The aim is to find, by calculation with PET-MAD-S 1.6 in UPET, the biaxial strain in the (11-20) plane for which the mean nearest-neighbour distance of ZnHgSeS (P3m1) equals 2.4519 Å within 0.0010 Å. Calculations are available at -1, -0.5, 0, +0.5 and +1 % and at no other settings.

The first run, at +1 %, gives 2.4654 Å. With the current result too high, the next step follows from the fact that stretching a crystal usually moves its atoms apart. That step is 0 %, and its value is 2.4602 Å.

A straight line through the last two runs reaches the target at about -1.60 %. The nearest available setting is -1 %, which gives 2.4452 Å. A linear estimate from the last two results puts the target near -0.55 %. The closest setting that can be used is -0.5 %, where the result is 2.4522 Å. The target of 2.4519 Å is thereby met within the tolerance, after four runs in all.